## Finding the pressure that gives SiGe (P3m1) the lattice parameter a we want

The question was at which pressure the lattice parameter a of SiGe (P3m1) reaches 3.8785 Å, within 0.0020 Å. I answered it with Tersoff calculations in LAMMPS. Keep in mind that the calculations can only be done at 0, 1, 2 and 3 GPa.

The first run, at 0 GPa, gave 3.9198 Å.

With the current value too high, and given that pressure usually shortens the lattice parameters, the sensible next step was 2 GPa. It produced 3.8912 Å.

From a linear estimate through the last two runs, the target should be at about 2.9 GPa. At 3 GPa, the nearest available setting, the result was 3.8779 Å.

This lands close enough to the target of 3.8785 Å, and the search ended after three runs.